# Pb5Te4Se (R-3m): the strain along [11-20] under uniaxial stress required for a given volume per atom

What strain along [11-20] under uniaxial stress brings the volume per atom of Pb5Te4Se (R-3m) to 34.165 Å³, within 0.030 Å³? This was settled by calculations with MACE-MPA-0, using MACE. Runs can only be carried out at the following settings: -4.5, -3, -1.5 and 0 %.

The search was started at 0 %, where 34.332 Å³ was obtained. So far the value is too high. The next setting, -3 %, was picked on the side indicated by the fact that stretching a crystal usually gives it more volume, and it gave 33.950 Å³. From a straight line through the last two runs, the target is expected at about -1.3 %. The closest available setting is -1.5 %, and it gave 34.145 Å³. This lies within the tolerance, and the search was stopped after three runs.